The task is to find, among 15 crystals that contain silicon, one with a band gap of 3.713 eV ± 0.200 eV. The candidates are calculated one after another with LDA in CP2K. The mean nearest-neighbour distance of each candidate is known from earlier calculations and is listed below.

| candidate | mean nearest-neighbour distance (Å) |
|---|---|
| Si3Ge3N8 (P-6) | 1.75 |
| Si3GeN4O2 (P1) | 1.67 |
| Si7C (R3m) | 2.16 |
| Si7C (I-42m) | 2.07 |
| Si5Ge6Sn (Pmm2) | 2.39 |
| Zn2SiGeP4 (Pc) | 2.26 |
| Si3Ge3N8 (R-3m) | 1.82 |
| MgSiN2 (P-6m2) | 1.85 |
| MgSiN2 (R3m) | 1.77 |
| Si8Ge7C (F-43m) | 2.23 |
| ZrSi (Pnma) | 2.57 |
| CoSi (rock salt) | 2.29 |
| Zr2Si (I4/mcm) | 2.72 |
| Zr3Si2GeN8 (Pm) | 1.83 |
| NiSi (P6_3/mmc) | 2.21 |

For crystals that contain silicon, earlier results suggest that a larger mean nearest-neighbour distance usually comes with a smaller band gap, so the choice follows that trend.

We start with MgSiN2 (P-6m2), which gives 0.000 eV. Since the value falls short of the target, we turn to a crystal with a smaller mean nearest-neighbour distance, Si3GeN4O2 (1.67 Å). Its result is 4.920 eV. Linear estimate from the last two results: the target should lie at a mean nearest-neighbour distance near 1.71 Å. The closest remaining candidate is Si3Ge3N8 (P-6), with 1.75 Å. Its result is 3.752 eV. With a result this close to 3.713 eV, this crystal is the one looked for, and the search is complete.